I want to find the share of Te replaced by Se at which ScGeSbTe4 (R3m) has a mean nearest-neighbour distance of 2.8287 Å, within 0.0100 Å. For this I use rev-vdW-DF2 in VASP. The runs I have available cover 0, 25, 62.5, 75 and 100 % and nothing in between.

At 100 % I obtain 2.7035 Å. Since the first run sat at the edge of the range and fell short, I can only move in one direction. I take 62.5 % and obtain 2.7393 Å. That moved in the right direction, though not far enough. The next run is at 0 %, further on, and gives 2.9126 Å. The linear estimate from the last two runs is about 30 %. The nearest setting I can use is 25 %, and there I obtain 2.8287 Å. This is near enough to 2.8287 Å, and the search is finished.